# Finding a target density among crystals that contain oxygen

Question: which of 13 crystals that contain oxygen has a density of 5.7 g/cm³, within 0.2 g/cm³? Method: PBE in VASP, one candidate per run. For all candidates, the mean atomic mass is known in advance. It is listed here.

```
candidate	mean atomic mass (u)
BaCaCu4O4 (I-4m2)	49.6
Ba2Ti3PbO9 (P4/mmm)	51.3
BaSrVSbO6 (Pm)	49.4
CaNdTaZnO6 (F-43m)	52.7
SrLiLaHf3O9 (P3m1)	60.9
Ti2AlIn3O9 (P-3m1)	40.7
BiSbO4 (I4_1/a)	65.8
Ba3CaSb2O (P4/mmm)	101.7
HgIrO3 (Cmcm)	88.2
HfNb3S4O4 (Cmmm)	54.1
SiGeCSO (Cc)	32.2
NiBiSO2 (P4mm)	66.3
Ga2SeO2 (I4/mmm)	50.1
```

Earlier data on crystals that contain oxygen link the mean atomic mass to the density. A higher mean atomic mass there mostly means a higher density. This directs the search.

BiSbO4 is calculated first. It gives 7.8 g/cm³.

Above the target. The search turns to BaSrVSbO6, whose mean atomic mass is 49.4 u, a lower value. Its result is 4.7 g/cm³.

By a straight line through the last two results, the target lies at a mean atomic mass of about 54.7 u. Among those not yet calculated, HfNb3S4O4 is closest, with 54.1 u. Its result is 5.6 g/cm³.

The crystal meets the target. No further candidates are needed.